Which of these 8 crystals of space group Pm has a minimum optical phonon frequency of 39.36 cm⁻¹, give or take 3.00 cm⁻¹? One candidate at a time, PET-MAD-S 1.6 calculations in UPET 0.3.1 answer that. The table below lists the bulk modulus of each candidate, as known from earlier calculations.

```
candidate    bulk modulus (GPa)
Ga2In2SbN3                 95.5
Mg3Zn5Te8                  41.6
Pd2Te2SeS                  52.0
YScAl2N4                  156.2
Si3Ge2SnC2                110.4
Ta2W2Si5Ge3               167.8
InB3Sb4                    73.6
ZrHf3Si4                  137.1
```

To pick the next candidate, it helps that earlier results for crystals of space group Pm show the minimum optical phonon frequency mostly rising with the bulk modulus: a higher bulk modulus tends to mean a higher minimum optical phonon frequency. First up is YScAl2N4, which gives 136.97 cm⁻¹. Too high. Moving to a lower bulk modulus, the next candidate is Mg3Zn5Te8 at 41.6 GPa, giving 26.26 cm⁻¹. A straight line through the last two results puts the target at a bulk modulus of about 55.2 GPa. Of those left, Pd2Te2SeS comes nearest (52.0 GPa), and it gives 78.09 cm⁻¹. Unfortunately the search came up empty. What I have so far, combined with the rule used to pick candidates, says the wanted bulk modulus lies between 41.6 GPa and 52.0 GPa. None of the untried candidates falls in that range. Closest was Mg3Zn5Te8, at 26.26 cm⁻¹.